To see where the volume per atom of Si2GeO6 (C222) comes to 14.88 Å³ within 0.03 Å³, I varied the biaxial strain in the (100) plane and calculated each case with SevenNet-0 in SevenNet 0.13.0. Any run I do has to be at one of -2, -1, 0, +1 and +2 %, as no other settings are possible.

The first calculation was at -2 %. It came out at 14.58 Å³.

The last result was too low, and since stretching a crystal usually gives it more volume, 0 % was the sensible next setting. That run gave 14.89 Å³. Close enough to the target, so I stopped here.